VSe2 (single layer): setting the maximum zone-centre phonon frequency without LO shift by biaxial strain in its plane

Calculations with PBE, run in VASP, are used to find the biaxial strain in its plane at which VSe2 (single layer) has a maximum zone-centre phonon frequency without LO shift of 327.18 cm⁻¹ to within 0.90 cm⁻¹. Runs can be performed only at -1, 0, +1 and +2 %.

At 0 %, the first result is 339.32 cm⁻¹.

This is too high, and one run does not show which way to move, so a second run is made at +2 %. It gives 326.83 cm⁻¹.

That meets the target of 327.18 cm⁻¹ within the tolerance, and the search stops after two runs.